## The biaxial strain in the (10-10) plane at which Zn2CdHgS4 (P3m1) attains a prescribed minimum optical phonon frequency

Calculations with Stillinger-Weber in LAMMPS 22 Jul 2025 are used to find the biaxial strain in the (10-10) plane at which the minimum optical phonon frequency of Zn2CdHgS4 (P3m1) matches 39.4 cm⁻¹, with a tolerance of 0.7 cm⁻¹. Runs were possible at -1, 0, +1 and +2 % only, and the discussion below is confined to these settings.

At 0 %, the initial calculation yields a value of 45.5 cm⁻¹.
The result is too high. Since one run alone does not indicate the direction in which to proceed, a further calculation follows at +1 %, which yields 39.1 cm⁻¹.
This is sufficiently close to the target value of 39.4 cm⁻¹, and the search ends here.
By interpolation between the results, the setting for exactly 39.4 cm⁻¹ is estimated at about +0.95 %.